The task is to find, among 13 crystals that contain iron, one with a net spin moment per atom of 1.36 μB to within 0.05 μB. Candidates are calculated one by one with PBE in VASP 6.6.1.

The table below lists the density of states near the Fermi level for each candidate, taken from earlier calculations.

```
candidate    structure  DOS within 0.2 eV of the Fermi level (states/eV per atom)
FeCo2Ni2Ru          Pm                                                       1.34
Y2AlFeO6         Fm-3m                                                       0.40
Mn2Fe2Ni3Pd       Pmmm                                                       1.07
FeAg3            Fm-3m                                                       0.80
AlFe2Co3        P4/mmm                                                       0.46
FeCoPd2          I-4m2                                                       1.06
Fe2Co3Ni3         R-3m                                                       1.43
Mn2FeSi        Heusler                                                       0.83
Fe2Ni3Pd2Pt       Pmm2                                                       0.84
Fe3TeO6             R3                                                       0.73
FeNi2Pt           R-3m                                                       1.06
FeCo2Pt3          C2/m                                                       1.09
GaFe3Mo3Ge          Pm                                                       0.70
```

Within crystals that contain iron, earlier work shows that a larger net spin moment per atom is mostly found together with a higher density of states near the Fermi level, and candidates are chosen accordingly. Starting with Y2AlFeO6, one obtains 0.10 μB. With the result below the target, FeCo2Pt3 follows, having a density of states near the Fermi level of 1.09 states/eV per atom, which is higher. Its result is 1.32 μB. The result falls within the tolerance of the target, so this is the crystal being sought.